**Dependence of the uniaxial stress of W2Mo2Te5S3 (Pm) on strain along [100] under uniaxial stress**

This experiment determines, with optB88-vdW in CP2K 2026.2, the strain along [100] under uniaxial stress at which W2Mo2Te5S3 (Pm) has a uniaxial stress within 0.20 GPa of 0.99 GPa. The protocol allows calculations at -1.5, -0.75, +0.75 and +1.5 % and at no intermediate or further settings.

At -1.5 % the first result is -2.04 GPa.

At this stage the result is too low, and more stretching needs more tensile stress. Setting +0.75 % is therefore run next. It gives 0.96 GPa.

That lies within the tolerance, and no further runs are needed.